Searching crystals of space group P-1 for a chosen band gap

Using HSE06 in VASP, we calculate the band gap of 13 crystals of space group P-1 one at a time until one reaches 3.946 eV, within 0.200 eV. Structural relaxation had been carried out beforehand with PBEsol, and these structures were used without change. The following table gives the mean atomic mass, already available for all candidates.

```
candidate     mean atomic mass (u)
Na4SiO4                       20.4
HfTiSn2O8                     49.3
Ge2Sb2Te5                    114.1
TiGeTe4O12                    45.7
NaMnO2                        27.5
Sn3Se2S2                      82.6
Ba3Sn2B6O16                   35.9
Zn3CdSe4O12                   40.8
Sn3Te2S2                      96.5
Ca4Zr3HfTe12                 107.2
Tl2SnSe3                     127.4
K4TiO4                        29.8
MnCuO2                        37.6
```

Earlier results for crystals of space group P-1 show that those with a higher mean atomic mass mostly have a smaller band gap. This trend guides the choice among the candidates.

A first calculation on Na4SiO4 yields 4.963 eV. Since the value is too high, we move to a crystal with a higher mean atomic mass, namely MnCuO2 at 37.6 u. Its result is 2.056 eV. A straight line through the last two results puts the target at a mean atomic mass of about 26.4 u. Among the remaining candidates, NaMnO2 comes nearest, at 27.5 u, and it gives 3.887 eV. At 3.887 eV, NaMnO2 satisfies the target, so the search stops here.